**Selecting from crystals that contain selenium by band gap**

We search 10 crystals that contain selenium for a band gap of 0.7 eV, within 0.1 eV, calculating one candidate at a time with PBEsol+D3 in GPAW. The geometries were taken from an earlier relaxation with r2SCAN+D3(BJ), a method different from the one used here. For each candidate, the mean atomic mass is known in advance, as the following table shows.

```
candidate           mean atomic mass (u)
CdSnTeSe (P-6m2)                   109.4
HgPbSe2 (R3m)                      141.4
ZnSiSe3 (R-3)                       66.1
InSe (P6_3/mmc)                     96.9
Al2TeSe (P-6m2)                     65.1
GeSn2Se6 (C2/m)                     87.1
BeSe (P-3m1)                        44.0
GaIn3Te2SeS (P3m1)                  97.6
AgSbP2Se6 (C2)                      76.5
In4Se3S (P-6m2)                     91.0
```

Within crystals that contain selenium, those with a higher mean atomic mass have in earlier results mostly shown a smaller band gap, so the mean atomic mass serves as a guide when choosing among the candidates.

Beginning with BeSe, we find a band gap of 4.0 eV.

That is too high, so the next candidate should have a higher mean atomic mass: CdSnTeSe, with 109.4 u, which gives 0.0 eV.

Taking the last two results as points on a straight line places the target at a mean atomic mass near 98.0 u. With 97.6 u, GaIn3Te2SeS is the nearest remaining candidate. It gives 0.2 eV.

A straight line through the last two results puts the target at a mean atomic mass of about 68.1 u. Of the candidates left, ZnSiSe3 comes nearest with 66.1 u, and it gives 0.7 eV.

This crystal satisfies the target of 0.7 eV, which ends the search.